Selecting among crystals that contain tin by formation energy

This section follows a search through 15 crystals that contain tin for a formation energy of -1.15 eV/atom, with a tolerance of 0.10 eV/atom, where each candidate was calculated in turn with revPBE in SIESTA 5.4.2.

The candidates are listed below together with their mean atomic mass, known in advance.

| candidate | structure | mean atomic mass (u) |
|---|---|---|
| GeSnO4 | I-4 | 42.56 |
| ZrSnPb2O6 | P4/mmm | 72.03 |
| SiSn | NiAs type | 73.40 |
| La2BeSnO6 | R-3 | 50.15 |
| AgPdSn8 | C222 | 116.40 |
| Ca2HfSnO6 | Fm-3m | 47.34 |
| Nb3Sn | Pm-3n | 99.36 |
| GaCuAg5Sn | Pmm2 | 98.92 |
| SnSiO4 | F-43m | 35.13 |
| Zr2GeSnO8 | I-42m | 41.81 |
| GeSnSb4Se8 | P2/m | 93.58 |
| SrTi2SnO6 | Amm2 | 39.81 |
| GeSnO4 | Cmmm | 42.56 |
| Hf3SnO8 | I-42m | 65.18 |
| CdSnSeS | Pmm2 | 85.54 |

Among crystals that contain tin, a higher mean atomic mass has mostly gone along with a higher formation energy in earlier results, which served as a guide in this search. For SnSiO4, the first candidate, the calculated formation energy is -1.62 eV/atom. Since the result lies below the target, the next candidate has a higher mean atomic mass. It is GeSnO4 (I-4), at 42.56 u, and it gives -1.22 eV/atom. This is the crystal that was sought, and the search ends here.